The task is to find which of 13 crystals of three elements has a volume per atom of 11.92 Å³, within 0.70 Å³. We calculate the volume per atom for one candidate at a time with r2SCAN in the unnamed code. The table below lists the mean atomic mass of each candidate, which is already known.

| candidate | mean atomic mass (u) |
|---|---|
| Sn3TeSe2 (C2/c) | 106.95 |
| Cs2BrCl (R-3m) | 95.29 |
| MnRhSb (half-Heusler) | 93.20 |
| ZrNb2C3 (P-3m1) | 52.18 |
| GaIn3S4 (Cmmm) | 67.80 |
| Sr3Nb2O8 (R-3m) | 44.36 |
| Cu3Ag3Sn2 (P-6m2) | 93.96 |
| Nb2CoSi2 (Immm) | 60.18 |
| Zr2HfN3 (P2/m) | 67.16 |
| Pt2WMo (Pmm2) | 167.49 |
| CaRu2P2 (I4/mmm) | 60.83 |
| MnCu4Sn (R3m) | 71.31 |
| Al4CoRu3 (Im-3m) | 58.76 |

Within crystals of three elements, earlier results link the two properties. Crystals with a higher mean atomic mass mostly have a larger volume per atom, and we pick the next candidate with this in mind.

For MnRhSb, the first crystal we try, the result is 18.93 Å³. Too high. We pick Zr2HfN3, whose mean atomic mass is lower at 67.16 u, and obtain 11.91 Å³. With this result, the crystal we were after has been found.